The aim was to find, among 13 crystals of space group P3m1, a crystal whose effective electron mass is 1.16 mₑ to within 0.04 mₑ. Each candidate was calculated separately using r2SCAN in the unnamed code.

From earlier calculations, the band gap is already available for all candidates:

```
candidate,band gap (eV)
Al3Ga3AsP5,1.610
Cd4Te2SeS,0.579
Rb2KNb3O9,2.942
TiSi3C4,1.207
ZnCd5Te4Se2,0.753
TiSi2SnO8,4.115
Cd5HgSe3S3,0.604
LiInTe2,0.739
Zn3HgSe2S2,1.182
MgCd5Te4Se2,0.914
AlGa5N6,2.615
Zn3PbS4,0.963
Zn3Te2Se,1.097
```

Among crystals of space group P3m1, a larger band gap has generally gone together with a larger effective electron mass in earlier results. The selection here is guided accordingly. Starting with Al3Ga3AsP5, the result is 0.32 mₑ. That is too low, so the next candidate should have a larger band gap: TiSi2SnO8, at 4.115 eV. It gave 1.18 mₑ. With this result, the crystal sought has been found, after two runs.